# Finding the biaxial strain in the (0001) plane that gives AlGa5N6 (P31m) a wanted minimum direct gap

Question: at what biaxial strain in the (0001) plane is the minimum direct gap of AlGa5N6 (P31m) equal to 2.133 eV, within 0.010 eV? Method: PBE calculations with VASP. The choice is limited to -0.75, 0, +0.75 and +1.5 %, the only settings at which runs can be made.

The first run, at 0 %, gives 2.090 eV. The result lies below the target. A second run at +0.75 % shows which way to go: it gives 2.019 eV.

Draw a straight line through the last two results: it hits the target near −0.45 %. The nearest setting we can use is −0.75 %, and it gives 2.128 eV. The result is within the tolerance, so no more runs are needed. The search took three runs.

The table below lists all runs described above, in the order in which they were made.

| strain (%) | minimum direct gap (eV) |
|---|---|
| 0 | 2.090 |
| 0.75 | 2.019 |
| −0.75 | 2.128 |